Selecting from crystals that contain nickel by Debye temperature

Goal: a Debye temperature of 274.3 K (tolerance 4.0 K) among 10 crystals that contain nickel. Method: EAM in LAMMPS, one candidate per run.

Earlier calculations provide the mean nearest-neighbour distance for all candidates. I list them here.

```
candidate           mean nearest-neighbour distance (Å)
NiAg3 (Cu3Au type)                                2.820
NiAg (P4/mmm)                                     2.731
AlNiWMo (F-43m)                                   2.718
CoNiPt (P4/nmm)                                   2.498
FeNi4Pd2 (C2/m)                                   2.513
Fe3Co3Ni2 (Pmmm)                                  2.509
Ni2Cu7 (P-31m)                                    2.534
Fe4CoNi5 (P4/mmm)                                 2.507
NiCu7Ag2Pt2 (Pmm2)                                2.570
FeNi2Pd (Pmm2)                                    2.528
```

Earlier results for crystals that contain nickel link the two properties: a larger mean nearest-neighbour distance mostly means a lower Debye temperature. I pick the candidate accordingly.

1. Starting candidate: Fe3Co3Ni2, result 367.0 K.
2. The result is above the target. Next came AlNiWMo, with a larger mean nearest-neighbour distance of 2.718 Å, which gave 281.7 K.
3. From a straight line through the last two results, the target lies at a mean nearest-neighbour distance of about 2.736 Å. The run for NiAg, the nearest remaining candidate at 2.731 Å, gave 273.0 K.

That matches the target of 274.3 K within the tolerance, so this is the crystal I was after.